This memo describes a search for the pressure at which Zn5Se2S3 (R3m) has a mean nearest-neighbour distance of 2.319 Å, within 0.001 Å. Each run is a calculation with PBEsol in Quantum ESPRESSO 7.5. Runs are possible at 0, 1, 2 and 3 GPa and at no other setting.

The search begins at 0 GPa. The result is 2.338 Å.

The value so far is too high. Since pressure usually brings the atoms closer together, the next run moves to 2 GPa, which gives 2.319 Å. That is within the accepted range of the target, so the search finishes here.